### Searching among crystals of space group R3 for a given formation energy

Which of 13 crystals of space group R3 has a formation energy of -2.077 eV/atom, within 0.030 eV/atom? The formation energy is calculated for one candidate at a time with WC in GPAW 26.7.0. For each candidate, the mean nearest-neighbour distance is already known from earlier calculations:

<table>
<tr><th>candidate</th><th>mean nearest-neighbour distance (Å)</th></tr>
<tr><td>ScGaIn2O6</td><td>2.0508</td></tr>
<tr><td>ScAlGaInO6</td><td>1.9607</td></tr>
<tr><td>Na2TaNbO6</td><td>2.0132</td></tr>
<tr><td>ScGa2InO6</td><td>2.0150</td></tr>
<tr><td>HfZn2SnO6</td><td>2.0361</td></tr>
<tr><td>ScIn3O6</td><td>2.1005</td></tr>
<tr><td>Li2NbBiO6</td><td>1.9787</td></tr>
<tr><td>YGa2InO6</td><td>2.0486</td></tr>
<tr><td>ScAlGa2O6</td><td>1.9424</td></tr>
<tr><td>Li2TaNbO6</td><td>1.9300</td></tr>
<tr><td>Li2NbVO6</td><td>1.8420</td></tr>
<tr><td>ScGa3O6</td><td>1.9718</td></tr>
<tr><td>Ca2ZrHfS6</td><td>2.5765</td></tr>
</table>

Earlier results for crystals of space group R3 show that those with a larger mean nearest-neighbour distance mostly have a higher formation energy. This guides the choice of the next candidate.

The search starts with Li2NbVO6, whose formation energy comes out as -2.467 eV/atom. That is too low, so a crystal with a larger mean nearest-neighbour distance comes next: ScIn3O6, whose mean nearest-neighbour distance is 2.1005 Å. It gives -2.106 eV/atom. ScIn3O6 meets the target with -2.106 eV/atom. The search took two runs.